# Picking a crystal by its effective hole mass among crystals that contain titanium

Out of 9 crystals that contain titanium, we want the one with an effective hole mass of 0.518 mₑ, within 0.020 mₑ. Candidates are calculated in turn with WC, using FLEUR. The crystal structures were relaxed beforehand with r2SCAN, a different method from the one used here. Earlier calculations give the band gap of each candidate. The table below lists them.

```
candidate     structure  band gap (eV)
ZrTiSn2O6         Fm-3m          1.716
TiInAu     half-Heusler          0.426
ZrTiPb2O6         Fm-3m          2.342
TiSnPb2O6        P4/mmm          2.282
HfTiPb2O6           R3m          2.543
HfTiPb2O6          P4mm          2.422
HfTiO4             R-3m          1.476
TiAl2Ru           F-43m          0.463
TiNiSn     half-Heusler          0.455
```

For crystals that contain titanium, earlier results point to a pattern: when the band gap is larger, the effective hole mass is mostly smaller. We choose candidates with that in mind. Starting with TiInAu, we get 0.975 mₑ. Since that is too high, we choose HfTiPb2O6 (P4mm), with a larger band gap of 2.422 eV, and obtain 0.522 mₑ. So HfTiPb2O6 (P4mm) does it: 0.522 mₑ, reached in two runs.